Among 14 crystals that contain ruthenium, which one reaches a density of states near the Fermi level of 0.84 states/eV per atom, within 0.04 states/eV per atom? Calculations with PBE in CP2K go through them one at a time.

Earlier calculations already give the mean nearest-neighbour distance of each candidate:

```
candidate           mean nearest-neighbour distance (Å)
PtRu5 (R32)                                      2.6801
IrRu5 (P-6m2)                                    2.6569
HfPdRuSi2 (I-4m2)                                2.4755
CaZrRuPbO6 (F-43m)                               2.1662
CsGaRu2O6 (P4/mmm)                               1.9891
NiCuRu (I4mm)                                    2.5532
NiRu2Si6 (Immm)                                  2.3532
Pt3RuSi2Ge2 (Pm)                                 2.4705
TiAl2Ru2W (Imm2)                                 2.6220
NbAl2Ru (I-4m2)                                  2.7776
Zn2RhRu (Heusler)                                2.6265
HfRuN2 (P4/mmm)                                  2.2132
RhRu2 (CdI2 type)                                2.6578
AlRu (WC type)                                   2.5689
```

Among crystals that contain ruthenium, a larger mean nearest-neighbour distance has mostly gone with a higher density of states near the Fermi level in earlier results. That is used here to pick candidates.

1. We start with RhRu2. Its density of states near the Fermi level comes out at 1.09 states/eV per atom.
2. Too high, so the next pick has a smaller mean nearest-neighbour distance. That is HfPdRuSi2, at 2.4755 Å, and it comes out at 0.41 states/eV per atom.
3. A linear estimate from the last two results points to a mean nearest-neighbour distance of about 2.5908 Å. The closest remaining candidate is AlRu (2.5689 Å), which gives 0.56 states/eV per atom.
4. Too low, so the next pick has a larger mean nearest-neighbour distance. That is IrRu5, at 2.6569 Å, and it comes out at 0.85 states/eV per atom.

After four runs, the answer is IrRu5, whose result of 0.85 states/eV per atom meets the target of 0.84 states/eV per atom.